# Tuning the uniaxial stress of TiSiC2 (R3m) through the strain along [0001] under uniaxial stress

Aim: find the strain along [0001] under uniaxial stress at which TiSiC2 (R3m) has a uniaxial stress of 2.4 GPa, within 0.5 GPa, using PBEsol in VASP 6.6.1. The only available settings are -1.6, -0.8, +0.8 and +1.6 %.

The search starts at +1.6 %, which gives 5.2 GPa.

The value so far is too high. Since more stretching needs more tensile stress, the next run uses -0.8 %, which gives -2.6 GPa.

A straight line through the two latest runs hits the target at about +0.74 %. At +0.8 %, the nearest available setting, the result is 2.6 GPa.

The target, 2.4 GPa, is reached within tolerance, so the search ends here after three runs.